**The strain along [110] under uniaxial stress at which MgZnCl4 (P-4m2) reaches a given uniaxial stress**

We look for the strain along [110] under uniaxial stress that brings the uniaxial stress of MgZnCl4 (P-4m2) to -0.11 GPa. A deviation of 0.02 GPa is allowed. The method is rev-vdW-DF2, in VASP. The choice of setting is limited to -2, -1, +1 and +2 %.

At -2 %, the first run gives -0.21 GPa. The value so far is too low. We know that more stretching needs more tensile stress. So the next setting is +1 %. It gives 0.13 GPa. From the last two runs, a straight line puts the target at about -1.1 %. The nearest setting is -1 %. There we get -0.11 GPa. This is within the tolerance of the target value. We stop here after three runs.